The task is to find, among 16 crystals of 5 elements, a crystal with a formation energy of -1.883 eV/atom, within 0.100 eV/atom. Each candidate is calculated in turn with PBEsol in the unnamed plane-wave code.

Earlier work has given us the volume per atom for all candidates, shown in the following table.

```
candidate,volume per atom (Å³)
Ga3In3Sb2As2P2 (Pmm2),26.342
Hf4W2SiGeO16 (P-4m2),11.921
ZrHf3WMoN6 (R3),11.135
Al2GaInSbP3 (P1),23.506
CdCu2SiTe3Se (Cm),25.856
Zr3HfSi4Se2S2 (I4mm),17.239
Ca4AlGa3Si4H4 (P3m1),16.548
Li2TaNbP2F2 (P-6m2),13.263
KEuHfNbO6 (P4/nmm),13.243
Al4Ga2Sb3As2P (Pm),25.293
Cs4ZrHfI7Br5 (P1),39.810
AlGa2InBi3As (Cm),30.741
MgZnGeSnO6 (R3),10.639
KSrCO3F (P-6m2),15.854
Si4Ge4SnPbC2 (Cm),19.354
ScIn4BAs5N (P3m1),23.797
```

For crystals of 5 elements, earlier results suggest a simple guide: a larger volume per atom usually comes with a higher formation energy. The search begins with ZrHf3WMoN6, which gives -1.147 eV/atom. That is too high, so the next candidate should have a smaller volume per atom: MgZnGeSnO6, with 10.639 Å³. It gives -1.898 eV/atom. This is close enough, so the search ends with this crystal after two runs.